For MgTe (zinc blende), the question was at which shear strain between [001] and [110] its minimum direct gap would equal 2.271 eV, within 0.010 eV. It was answered with PBEsol calculations run in Quantum ESPRESSO 7.5. Runs were possible only at 0, +2.25, +4.5 and +6.75 %.

The search began at 0 %, which gave 2.352 eV.
Because the first run had already used an extreme setting and its value was too high, the search could only move in one direction. The next run used +2.25 %, which gave 2.276 eV.
The result matched the target of 2.271 eV within the tolerance, and no further runs were made.